# Choice of strain along [100] under uniaxial stress to reach a specified volume per atom for Si2GeSnO8 (C2)

The aim is to find the strain along [100] under uniaxial stress at which the volume per atom of Si2GeSnO8 (C2) reaches 14.934 Å³, to within 0.020 Å³. This is answered with r2SCAN calculations in VASP. The available runs are restricted to -1.6, -0.8, 0, +0.8 and +1.6 %.

At 0 %, the starting point, the result is 15.098 Å³. It is known that stretching a crystal usually gives it more volume. With the present value too high, the search therefore moves to -0.8 %, which returns 15.022 Å³. A straight line through the last two runs reaches the target at about -1.73 %. The nearest available setting is -1.6 %, which gives 14.945 Å³. The target is reached to within tolerance, and the search ends.

The runs described above are listed in the table below in the order in which they were carried out.

```
strain (%)  volume per atom (Å³)
0                         15.098
-0.8                      15.022
-1.6                      14.945
```